We sought the pressure at which the lattice parameter a of TiC (rock salt) reaches 4.301 Å, within 0.002 Å, using r2SCAN calculations in GPAW. Only the settings 0, 3, 6 and 9 GPa are accessible in the present set of runs.

Our initial setting of 0 GPa gives 4.332 Å. At this stage the result was too high. It is known that pressure usually shortens the lattice parameters, so 6 GPa was chosen next, giving 4.301 Å. This lies within the tolerance, and the search for 4.301 Å ended after two runs.